At which thickness of a film with (100) faces does the band gap of GeO2 (rutile) reach 3.79 eV, within 0.03 eV? I answered this with HSE06@PBE calculations in GPAW 26.7.0. All structures come from an earlier relaxation with PBE. I have 4.5, 6.7, 9 and 11.2 Å to choose from when setting up runs, and nothing in between.

At 4.5 Å the result is 4.14 eV.

The next run uses 9 Å and gives 3.60 eV. I chose it because the first run, made at the extreme setting, gave a result that was too high, so only settings on one side were left.

Since 4.5 Å and 9 Å bracket the target, the next run is at 6.7 Å, between them, giving 3.80 eV.

That is close enough to 3.79 eV, so I ended the search here.